At what biaxial strain in the (0001) plane does the density of Si2Ge (P-3m1) reach 3.545 g/cm³, within 0.009 g/cm³? Calculations with Tersoff in LAMMPS are used to answer this. Results can be obtained at -3.6, -2.4, -1.2 and 0 % and at no other setting.

The initial run is made at 0 % and gives 3.420 g/cm³. The last value was too low, and stretching a crystal usually lowers its density. Accordingly, -1.2 % is tried next and yields 3.482 g/cm³. Drawing a straight line through the two latest results gives roughly -2.4 %. The run is made at -2.4 %, the nearest available, and returns 3.544 g/cm³. The result meets the target within the tolerance, and the search stops here, after three runs.